Adjusting the strain along [001] under uniaxial stress to reach a target density in BaHf2PbO6 (Pmm2)

A value of the strain along [001] under uniaxial stress is looked for at which the density of BaHf2PbO6 (Pmm2) lies within 0.01 g/cm³ of 9.25 g/cm³. The calculations are done in VASP 6.6.1 with PBEsol. It should be kept in mind that runs are possible at 0, +0.8, +1.6 and +2.4 % and at no other settings.

The search is started at 0 %, where 9.35 g/cm³ is obtained.

So far the result is too high. It is known that stretching a crystal usually lowers its density. Accordingly, +0.8 % is tried next, and 9.31 g/cm³ is obtained.

The value has moved towards the target, but not far enough. So the setting is moved further in the same direction, to +1.6 %, where 9.28 g/cm³ is obtained.

A linear estimate from the last two runs puts the target at about +2.40 %. Since the nearest setting that can be used is +2.4 %, the next run is made there. It gives 9.24 g/cm³.

The difference from the target, 9.25 g/cm³, is now within the tolerance, so the search can be ended.